## Matching a wanted effective electron mass within crystals that contain germanium

The effective electron mass should be 0.15 mₑ, within 0.02 mₑ. Candidates: 11 crystals that contain germanium, calculated in turn with rVV10 in the unnamed code. Each candidate's minimum direct gap is already known from earlier calculations, as listed below.

| candidate | structure | minimum direct gap (eV) |
|---|---|---|
| Ge7SnO8 | Cm | 1.511 |
| HgGe2Br6 | P-3m1 | 1.731 |
| Lu2Ge2O5 | P-3m1 | 0.909 |
| HfTi2GeO8 | Pmm2 | 1.859 |
| Sc2GeTe2S2 | R3m | 0.818 |
| GeSnBi4Te8 | P-1 | 0.411 |
| GeSnS4 | P-3m1 | 0.927 |
| AlGeTe3 | P-31m | 0.797 |
| InGe2SbS5 | P3m1 | 0.769 |
| GeAs2Te2S2 | R3m | 0.432 |
| HfGe3Sn2O9 | P4mm | 2.112 |

Earlier results for crystals that contain germanium show that those with a larger minimum direct gap mostly have a larger effective electron mass. This guides the choice of the next candidate.

GeSnS4 is calculated first and gives 0.40 mₑ. Too high, so a crystal with a smaller minimum direct gap is next: GeSnBi4Te8 (minimum direct gap 0.411 eV). It gives 0.12 mₑ. From the last two results on a straight line, the target lies at about 0.466 eV in minimum direct gap. The run on GeAs2Te2S2 (0.432 eV) gives 0.14 mₑ. GeAs2Te2S2 meets the target with 0.14 mₑ.